The question is which of 12 films with (11-20) faces has an electron affinity of 2.322 eV, within 0.040 eV. I calculated candidates one at a time using LDA in GPAW 26.7.0. The crystal structures were relaxed with PBEsol before these calculations. For each candidate, the band gap from earlier calculations is as follows.

| candidate | crystal structure | film | band gap (eV) |
|---|---|---|---|
| AlGaSbP(11-20) | P3m1 | 6.1 Å | 0.351 |
| AlGaSbAs(11-20) | – | 8 Å, Sb at the surface | 0.439 |
| GaBSb2(11-20) | R3m | 8.0 Å | 0.360 |
| AlGaInAs3(11-20) | P3m1 | 8.2 Å | 1.041 |
| Mg2PCl(11-20) | P-6m2 | 11.2 Å | 1.341 |
| Pb2TeSe(11-20) | R-3m | 4.4 Å | 1.250 |
| HgCdSe2(11-20) | P3m1 | 6.5 Å | 1.337 |
| GaInSbP(11-20) | R3m | 4.2 Å | 1.329 |
| Ga2AsN(11-20) | P3m1 | 7.1 Å | 0.607 |
| GeS(11-20) | R3m | 11.3 Å | 0.842 |
| Mg2BrCl3(11-20) | P-6m2 | 8.6 Å | 2.711 |
| Na4H2ICl(11-20) | – | 7 Å, I at the surface | 3.142 |

For films with (11-20) faces, earlier results point to a pattern: a larger band gap usually comes with a smaller electron affinity. That is what I went by here.

The first candidate is GaBSb2(11-20), and its electron affinity comes out as 4.392 eV.

To bring the value down I chose Mg2BrCl3(11-20), with a larger band gap (2.711 eV). It gives 4.023 eV.

That is too high, so next is a crystal with a larger band gap: Na4H2ICl(11-20), with 3.142 eV. It gives 2.315 eV.

This crystal is the match, and the search is finished after three runs.